The search covers 11 crystals of space group Fm-3m and looks for a maximum instantaneous d-shell moment of 3.8 μB, allowing 0.1 μB. Candidates are calculated singly with PBEsol+DMFT, using w2dynamics 1.1.5 on the bands of Quantum ESPRESSO 7.5. Before these calculations, the crystal structures had been relaxed with a different method, r2SCAN. DMFT describes the paramagnet at 600 K. Each candidate's maximum lasting d-shell moment has been calculated before, and the table below summarizes these results.

| candidate | max. lasting moment of a d shell (μB) |
|---|---|
| MnNi6Sn | 3.69 |
| MnFe7 | 2.91 |
| Pd3Sn | 0.01 |
| TiSnBr6 | 0.00 |
| TiW3 | 0.12 |
| Pd7W | 0.04 |
| HfTiBr6 | 1.93 |
| HfTiF6 | 1.97 |
| Ta3Nb | 0.14 |
| HfTiCl6 | 1.92 |
| CoPt7 | 1.91 |

Among crystals of space group Fm-3m, earlier results show that those with a larger maximum lasting d-shell moment mostly have a larger maximum instantaneous d-shell moment. This guides the choice of the next candidate.

The first calculation, for CoPt7, yields 2.0 μB. The result falls short of the target, so the search moves to MnNi6Sn, whose maximum lasting d-shell moment of 3.69 μB is larger. It gives 3.8 μB. This crystal is therefore the one the search was looking for, and the search ends after two runs.